**Selection of a crystal with a target density from crystals of space group P6_3/mmc**

Which of 11 crystals of space group P6_3/mmc has a density of 10.8 g/cm³, within 0.4 g/cm³? The candidates are calculated one by one with PET-OMat-S in UPET 0.3.1.

The mean atomic mass of each candidate is already known and is listed below.

| candidate | mean atomic mass (u) |
|---|---|
| InCu2 | 80.64 |
| Ag3Au | 130.15 |
| InAg2 | 110.19 |
| Li9Si4 | 13.45 |
| LiVF3 | 22.98 |
| Cu3P | 55.40 |
| Co3Ni | 58.87 |
| InAu2 | 169.59 |
| YbC6 | 35.02 |
| HfAg3 | 125.53 |
| SrZrSe3 | 83.15 |

In earlier results for crystals of space group P6_3/mmc, the mean atomic mass and the density mostly rise together: a higher mean atomic mass goes with a higher density. This is used to select candidates.

The search begins with InCu2, which gives 8.7 g/cm³. With the value too low, InAg2 is chosen next for its higher mean atomic mass of 110.19 u. Its result is 9.2 g/cm³. This is too low, so a crystal with a higher mean atomic mass is taken next: Ag3Au, whose mean atomic mass is 130.15 u. It gives 12.1 g/cm³. A straight line through the last two results puts the target at a mean atomic mass of about 121.20 u. HfAg3 comes nearest among those left, at 125.53 u. It gives 11.0 g/cm³. This crystal is therefore the one sought, and the search ends.